## Finding the pressure at which TaS2 (R-3m) reaches a given density

We wish to determine the pressure for which TaS2 (R-3m) has a density of 7.8 g/cm³, allowing a tolerance of 0.1 g/cm³. Each trial is a calculation with vdW-DF-cx, carried out in SIESTA. The admissible settings for a run are 0, 2, 4 and 6 GPa. No other values can be treated.

At 0 GPa, the initial run gives 7.1 g/cm³. As the value found so far is too low and pressure raises the density, the search continues with 2 GPa. The result at this setting is 7.4 g/cm³. A straight line through the last two runs reaches the target at about 4.7 GPa. The nearest available setting is 4 GPa, which gives 7.6 g/cm³. Drawing a straight line through the two most recent points, we expect the target at roughly 6.0 GPa. The closest setting we can use is 6 GPa. It gives 7.8 g/cm³. The result is within the tolerance, so the target of 7.8 g/cm³ is met and no further runs are needed.